We looked for a crystal with a transverse speed of sound of 2.53 km/s, within 0.05 km/s, among 10 crystals that contain gallium. Each candidate was calculated in turn with PET-MAD-S 1.6 in UPET 0.3.1. Before the search, the mean atomic mass of every candidate was available. These values are listed in the table that follows.

```
candidate,structure,mean atomic mass (u)
Al2GaAu3Te6,Cm,123.35
Ga6SbAs3N2,P3m1,66.07
Ga2PN,Pmc2_1,46.11
Al2GaIn2P5,R3m,50.82
Ga4SbAs2P,P3m1,72.68
Ga2In2SbAsP2,Cm,78.46
YGaN2,Cm,46.66
Sc5GaN6,P-6m2,31.55
HfZn3AlGa2,P1,77.29
LuAlGa2S6,R3,53.38
```

Earlier results for crystals that contain gallium had shown that those with a higher mean atomic mass mostly had a lower transverse speed of sound, and this guided the choice. Starting with Sc5GaN6, the calculation gave 4.16 km/s. The result exceeded the target, and a candidate with a higher mean atomic mass was chosen, Ga2In2SbAsP2 at 78.46 u. This gave 2.53 km/s. This crystal was therefore the one sought, and the search ended after two runs.